**Screening crystals of space group P6_3/mmc that contain nitrogen for a target longitudinal speed of sound**

Which of 13 crystals of space group P6_3/mmc that contain nitrogen has a longitudinal speed of sound of 8.12 km/s, within 0.09 km/s? We calculate the longitudinal speed of sound one candidate at a time with PET-MAD-S 1.6 in UPET 0.3.1.

The mean atomic mass is already known for each candidate and is listed below.

| candidate | mean atomic mass (u) |
|---|---|
| Ti2SiN | 34.5 |
| ScN | 29.5 |
| WMoN2 | 77.0 |
| CaCuN | 39.2 |
| Zr2TiN | 61.1 |
| ZrHfN2 | 74.4 |
| Zr2SN2 | 48.5 |
| MgReN2 | 59.6 |
| Hf2SN2 | 83.4 |
| WMo2N3 | 69.6 |
| Zr2RuN | 74.4 |
| HfNbN2 | 74.9 |
| NbMo2N3 | 54.5 |

For crystals of space group P6_3/mmc that contain nitrogen, earlier results suggest that the longitudinal speed of sound is mostly lower where the mean atomic mass is higher, and the search follows this trend. The first result, for NbMo2N3, is 7.85 km/s. Since the value falls short, we try Zr2SN2, whose mean atomic mass is lower at 48.5 u. It gives 6.53 km/s. Against expectation, Zr2SN2 moved the result away from the target. The mean atomic mass is clearly only part of the picture, and we continue. Since the value falls short, we try ScN, whose mean atomic mass is lower at 29.5 u. It gives 8.17 km/s. ScN meets the target with 8.17 km/s, after three runs.